The aim here is to find the isotropic strain that gives NaI (rock salt) a pressure of -0.79 GPa, within 0.06 GPa. All runs use PBE, in the unnamed code. The calculations cover only the settings -3, -2.5, -2, -1.5, -1, -0.5, +0.5, +1, +1.5, +2, +2.5 and +3 %.

The first run, at +3 %, gives -1.09 GPa.

The result so far is too low. Since compressing the lattice raises the pressure, the next setting is +2.5 %. It gives -0.94 GPa.

A straight line through the last two points crosses the target at about +2.00 %. The run at +2 %, the nearest setting, gives -0.78 GPa.

This is within the tolerance. The search ends here.